One at a time, candidates from 14 crystals that contain niobium are calculated with PET-OMat-S in UPET, until one shows a Young's modulus of 56.02 GPa within 10.00 GPa.

Earlier calculations give the mean nearest-neighbour distance of each candidate, as listed below.

| candidate | mean nearest-neighbour distance (Å) |
|---|---|
| NbSiBi (P4/nmm) | 2.7601 |
| TaNbSe8 (P422) | 2.6138 |
| HfTaNb2N4 (Pmm2) | 2.2176 |
| TiNb3N4 (R-3m) | 2.1892 |
| TaNb2Ge6 (C222) | 2.6826 |
| Hf2TiNbO8 (Pmmm) | 2.0429 |
| ZrNb2 (cubic Laves) | 2.9455 |
| ZrNbSiC (R3m) | 2.3660 |
| Hf2Ti2NbN5 (R3m) | 2.1895 |
| Ta3Nb3P2N4 (P1) | 2.2752 |
| NbV4C5 (I4/mmm) | 2.0569 |
| Nb5V2 (C2/m) | 2.6594 |
| Zr2HfNbW4Si8 (Pm) | 2.5515 |
| Nb2NiPt (Pmm2) | 2.7554 |

In earlier results for crystals that contain niobium, mean nearest-neighbour distance and Young's modulus have mostly moved in opposite directions, a larger mean nearest-neighbour distance going with a lower Young's modulus. This helps decide which candidate to try.

For the first candidate, Nb2NiPt, the result is 179.86 GPa. Since the value is too high, the search turns to a larger mean nearest-neighbour distance, choosing ZrNb2 (2.9455 Å). It gives 57.79 GPa. Since the value is within the tolerance, this crystal is the answer, and no further crystals need to be checked.